Using r2SCAN in the unnamed code, we search for the uniaxial strain along x at which Pt (fcc) has a volume per atom of 15.32 Å³, to within 0.01 Å³. Calculations are available only at -3.09, 0, +0.29 and +1.04 %.

We begin at 0 %, which gives 15.29 Å³. It is known that stretching a crystal usually gives it more volume. As the result was too low, the search moved to +0.29 % and obtained 15.34 Å³. Between 0 % and +0.29 %, two adjacent settings, the result passes through 15.32 Å³ without either run falling within the tolerance. The search thus ends without a match. The nearest result, 15.34 Å³, belongs to +0.29 %, and interpolation places the target at about +0.17 %.